This search looks among 12 crystals of three elements for a minimum direct gap of 3.742 eV, within 0.100 eV, calculating one candidate at a time with HSE03 in VASP 6.6.1. PBEsol was used beforehand to relax the crystal structures. Known values of mean atomic mass for all candidates are as follows.

```
candidate  structure  mean atomic mass (u)
AlGa2N3        P-3m1                    35
GaAlAs2        I-42d                    62
InAlSb2         P3m1                    96
AlBN2          P-4m2                    16
SnSiO4           I-4                    35
Pb3Te2Se       P-6m2                   159
CaZnSe2         P3m1                    66
ZnHgS2          P3m1                    83
CaTiO3           R3m                    27
Ga3SbAs2        P3m1                    80
Sc5InN6         P2/m                    35
Al3InAs4        Amm2                    62
```

In earlier results for crystals of three elements, crystals with a higher mean atomic mass mostly show a smaller minimum direct gap, and the candidates are chosen accordingly.

CaZnSe2 is the first candidate. Its minimum direct gap is 2.264 eV.

Since the result is too low, CaTiO3 is chosen for its lower mean atomic mass (27 u). It gives 4.211 eV.

Since the result is too high, AlGa2N3 is chosen for its higher mean atomic mass (35 u). It gives 3.794 eV.

This matches the target of 3.742 eV within the tolerance, and after three runs the crystal sought has been found.